**Biaxial strain in the (111) plane and the mean nearest-neighbour distance of SiC (zinc blende)**

At which biaxial strain in the (111) plane does the mean nearest-neighbour distance of SiC (zinc blende) equal 1.8685 Å, within 0.0010 Å? The question is answered by PBE+D3(BJ) calculations in VASP. The admissible settings for a run are limited to -1.5, -1, -0.5 and 0 %.

The initial run is made at 0 % and gives 1.8827 Å. At this stage the result was too high. It is known that stretching a crystal usually moves its atoms apart. Accordingly, the search moved to −0.5 %, where the calculated value was 1.8757 Å. Drawing a straight line through the two latest results gives about −1.01 % for the target. The run is made at −1 %, the nearest available setting, and yields 1.8686 Å. This satisfies the tolerance. In total the search comprised three runs.